Which of 13 crystals of two elements has a Young's modulus of 244 GPa, within 9 GPa? I calculate the Young's modulus candidate by candidate with PET-OMat-S in UPET 0.3.1.

The table below lists the mean nearest-neighbour distance of each candidate, taken from earlier calculations.

| candidate | mean nearest-neighbour distance (Å) |
|---|---|
| ZnCo (NiAs type) | 2.5709 |
| Ag5Bi (R32) | 2.9797 |
| SiO2 (P3_121) | 1.6262 |
| InP (NiAs type) | 2.7884 |
| PrY (R-3m) | 3.6186 |
| Ge5C3 (P-43m) | 2.0996 |
| Co4W (I4/m) | 2.4710 |
| MgS (wurtzite) | 2.4645 |
| AlW2 (Fmmm) | 2.7021 |
| RuB2 (Fddd) | 2.0164 |
| In3Ag5 (Amm2) | 2.9585 |
| Pd3Pt2 (C2/m) | 2.7712 |
| AgW3 (P2/m) | 2.7012 |

Among crystals of two elements, a larger mean nearest-neighbour distance has mostly gone with a lower Young's modulus in earlier results. I let this guide my choice.

1. I start with In3Ag5. Its Young's modulus comes out as 51 GPa.
2. The last value is too low. I continue with Ge5C3, whose mean nearest-neighbour distance of 2.0996 Å is smaller, and get 216 GPa.
3. The linear estimate points to a mean nearest-neighbour distance of about 1.9538 Å. I take RuB2, whose mean nearest-neighbour distance of 2.0164 Å is nearest among the remaining ones, and get 445 GPa.

Search closed without a match. From the results so far and the rule that guided the search, the wanted crystal should have a mean nearest-neighbour distance between 2.0164 Å and 2.0996 Å, but none of the untried candidates falls in that range. The closest result was that of Ge5C3, at 216 GPa.